The pressure at which the volume per atom of YAlInN3 (I4mm) attains 11.67 Å³, to within 0.03 Å³, is to be determined. For this purpose, calculations are carried out with PET-OMAD-S using UPET. The settings open to calculation are restricted to 0, 2.5, 5, 7.5 and 10 GPa.

The first run, at 2.5 GPa, gives 11.82 Å³.

Because the current result is too high and pressure lowers the volume per atom, the search proceeds to 5 GPa. The value found there is 11.66 Å³.

With this result the target of 11.67 Å³ is reached within the tolerance, and the search is ended.

Interpolation between the runs places the exact value of 11.67 Å³ at about 4.84 GPa.